# Search over share of Si replaced by Ge for a target lattice parameter c in HfTi3Si4 (Pm)

We search for the share of Si replaced by Ge at which the lattice parameter c of HfTi3Si4 (Pm) reaches 6.6740 Å within 0.0020 Å, computing each run with PBE in GPAW 26.7.0. Runs are possible only at 0, 6.25, 12.5 and 25 %, and the search therefore stays within this set.

At 0 %, the first calculation yields 6.6493 Å. With the first setting at the edge of the range and its value too low, the search has only one direction to go. It proceeds to 12.5 %, which gives 6.6740 Å. That meets the tolerance, so no further run is needed.